To find the pressure that gives Ge3Sn5O8 (Cm) a minimum direct gap of 1.409 eV within 0.009 eV, I ran LDA calculations in PySCF. Before these calculations, the structures were relaxed with rev-vdW-DF2, a different method. The setup allows runs at 0, 0.5, 1 and 1.5 GPa and at no other settings.

Starting at 0.5 GPa gives 1.473 eV. That is too high, and one run does not show which way to go, so the second run is at 1 GPa. It gives 1.426 eV. Right direction, too short a step. Going further, to 1.5 GPa, gives 1.381 eV. The search ends without a setting inside the tolerance. 1 GPa and 1.5 GPa are neighbours, and 1.409 eV falls between their results, yet both miss it. 1 GPa comes closest with 1.426 eV. Interpolating linearly between the two gives about 1.19 GPa for 1.409 eV.